Adjusting isotropic strain to reach a target volume per atom in MgTe (zinc blende)

Using PBEsol in the unnamed plane-wave code, runs on MgTe (zinc blende) are made at several values of isotropic strain until the volume per atom comes to 33.29 Å³, within 0.04 Å³. Calculations could be carried out only at the following settings: -0.56, -0.2, 0 and +5.79 %.

Starting at 0 %, the calculation yielded 33.36 Å³. The present result is too high, and because a stretched lattice has more volume per atom, the appropriate side of the range is clear. The next run, at -0.56 %, returned 32.80 Å³. With the target between the values at -0.56 % and 0 %, the intermediate setting -0.2 % was tried. It gave 33.16 Å³. No available setting gives a result within the tolerance. The two settings on either side of the target of 33.29 Å³ are -0.2 % and 0 %, and the closer of them is 0 %, which gave 33.36 Å³. Linear interpolation between their results indicates a setting of about -0.07 %.